This memo tracks a search over 16 crystals of space group Immm. Target formation energy: -3.0297 eV/atom, within 0.1000 eV/atom. Runs use PBEsol in GPAW, one crystal at a time.

The table lists the mean nearest-neighbour distance for each candidate, from earlier calculations.

| candidate | mean nearest-neighbour distance (Å) |
|---|---|
| Ti3TaO8 | 1.97 |
| Ba2PdO3 | 2.24 |
| TaMo3 | 2.72 |
| Zn2PbSe3 | 2.64 |
| NiCuAu2Sn2 | 2.67 |
| Ta4WC5 | 2.20 |
| BaY2CuO5 | 2.21 |
| TiTaGe2 | 2.60 |
| Rh2Ru | 2.65 |
| Ni2RuSi6 | 2.35 |
| Na5Br2Cl3 | 2.82 |
| Ga4Mo | 2.46 |
| Ta2NbV2C5 | 2.15 |
| CoPt2Si6 | 2.35 |
| Ge2SnSe3 | 2.79 |
| Ti3SiO8 | 1.86 |

Earlier results for crystals of space group Immm show that a larger mean nearest-neighbour distance mostly goes with a higher formation energy. This guides the choice. We start with TaMo3. Result: -0.1221 eV/atom. Too high. We choose Ti3TaO8, with a smaller mean nearest-neighbour distance of 1.97 Å. It gives -3.0199 eV/atom. That matches the target of -3.0297 eV/atom. This is the crystal sought.